The aim was to identify the biaxial strain in the (001) plane at which IrRe3 (I4/mmm) has a strain normal to the plane of −0.9 %, within 0.2 %. To this end, PBEsol calculations were carried out with VASP 6.6.1. Only the settings -2, -1, +1 and +2 % could be sampled in the calculations.

A first run at +2 % gave −1.8 %.

The value obtained so far was too low. Since a crystal that is stretched in a plane usually gets thinner across it, the search moved to +1 %, which gave −0.9 %. The deviation from the target of −0.9 % is smaller than the tolerance, and the search was stopped at this point.